**Selecting crystals of space group C2/m by their formation energy**

We sought the crystal among 11 crystals of space group C2/m whose formation energy is −0.8229 eV/atom, within 0.0900 eV/atom. The formation energy was calculated for one candidate at a time with PBE in the unnamed code.

The table below gives the known mean atomic mass for each candidate.

| candidate | mean atomic mass (u) |
|---|---|
| Cd2Bi2O7 | 68.6 |
| V2H | 34.3 |
| MnRu3O8 | 40.5 |
| Li3Al2GaO6 | 20.0 |
| MnCo | 56.9 |
| BaSrPd4P4 | 77.5 |
| YSc7N8 | 32.2 |
| LaFe2Ir2As12 | 90.2 |
| Al5Ni3Cu2 | 43.8 |
| TiW2 | 138.5 |
| KTi2BiO6 | 44.0 |

Earlier results for crystals of space group C2/m show that those with a higher mean atomic mass mostly have a higher formation energy. This trend guides the choice of candidates. TiW2 was calculated first and gave a formation energy of −0.0679 eV/atom. The value was too high. The next candidate, LaFe2Ir2As12, has a lower mean atomic mass of 90.2 u, and it gave −0.4630 eV/atom. The last two results define a straight line that reaches the target at a mean atomic mass of about 46.2 u. The nearest remaining candidate, KTi2BiO6 with 44.0 u, gave −2.4100 eV/atom. From the last two results, a linear estimate puts the target at a mean atomic mass of roughly 81.7 u. Among those left, BaSrPd4P4 is nearest with 77.5 u. It yielded −0.8030 eV/atom. It is therefore the crystal that was looked for. The search required four runs.